This experiment searches 10 crystals of space group C2 for a Drude plasma energy of 4.13 eV, allowing 0.10 eV either way. Each candidate is calculated separately with PBEsol, using VASP 6.6.1. The following values of volume per atom come from earlier calculations on the candidates.

```
candidate  volume per atom (Å³)
Cu5Sn                    12.992
TaNb2CN2                 10.829
Ag5Sn                    17.569
HfTiSi3Ge                15.224
In5Sn                    25.807
Au5Sn                    17.852
TiTaSi3Ge                14.450
CuPt                     13.381
TiNbSi3Ge                14.482
ZrTiSi3Ge                15.472
```

A guide for the search comes from earlier results for crystals of space group C2. Within this group, a larger volume per atom mostly goes with a higher Drude plasma energy.

1. The first run is for Ag5Sn and gives 6.32 eV.
2. Because the last result exceeds the target, Cu5Sn is taken next for its smaller volume per atom of 12.992 Å³. Its result is 6.77 eV.
3. The result for Cu5Sn moved away from the target, against the rule of thumb, so the volume per atom is not all that counts. The search continues. Because the last result exceeds the target, TaNb2CN2 is taken next for its smaller volume per atom of 10.829 Å³. Its result is 4.16 eV.

With this the search is complete. This crystal meets the target of 4.13 eV within the tolerance.